## Target volume per atom of MgSe (rock salt) and the corresponding share of Se replaced by S

The question is at which share of Se replaced by S the volume per atom of MgSe (rock salt) comes to 19.9 Å³, within 0.1 Å³. It was answered by calculations with MACE-MPA-0+D3(BJ) using MACE. Results can be obtained at 0, 25, 50 and 100 %, and at no other settings.

At 25 %, the first calculation yielded 19.2 Å³.

As the value was too low and the direction of change was not yet known, a second run was made at 0 %. It gave 19.9 Å³. This result is within the tolerance, so the search was concluded.